The task is to find, among 10 crystals that contain gallium, one with a band gap of 3.36 eV, within 0.10 eV. Candidates are calculated one by one with PBE0@PBE in GPAW. Before these calculations, the structures had been relaxed with PBEsol.

Each candidate's mean atomic mass is already available. The table shows it:

```
candidate          mean atomic mass (u)
Ga2In3N5 (Cm)                        55
MgGa2In2CdO8 (Pm)                    45
Al2GaP2N (Imm2)                      33
YGaIn2N4 (P3m1)                      56
Ga3InP4 (Cm)                         56
GaInAsP (P-4m2)                      73
AlGa3AsP3 (R3m)                      50
GaAlN2 (Pmc2_1)                      31
AlGa2AsP2 (Cm)                       51
Al5GaN6 (P3m1)                       24
```

The choice is guided by earlier results. For crystals that contain gallium, a higher mean atomic mass mostly means a smaller band gap.

We start with Ga2In3N5, which gives 1.71 eV. The value falls short. A lower mean atomic mass should help, so GaAlN2 (31 u) is next. It gives 5.02 eV. Drawing a straight line through the last two points gives a mean atomic mass near 43 u. MgGa2In2CdO8, at 45 u, is the nearest remaining choice. It yields 3.54 eV. A linear estimate from the last two results points to a mean atomic mass of about 47 u. The closest candidate left is AlGa3AsP3, with 50 u. Its result is 2.57 eV. The range from 45 u to 50 u is where the wanted mean atomic mass should lie. That range follows from the results so far and the rule that guided the search. It contains no untried candidate. The closest result was 3.54 eV, for MgGa2In2CdO8. The search ends here without a match.